The question is this. At which share of Se replaced by S does the lattice parameter c of ZnSe (wurtzite) reach 6.30 Å, within 0.02 Å? We answer it with calculations using PBEsol in VASP. Runs can only be made at 0, 25, 50, 75 and 100 %.

The first run, at 50 %, gives 6.37 Å.

We are above the target so far. To learn which way to go, we calculate at 25 % as well, which gives 6.46 Å.

A linear estimate from the last two runs puts the target at about 69 %. The closest setting we can use is 75 %, and it gives 6.29 Å.

That is close enough to 6.30 Å, and we can stop here.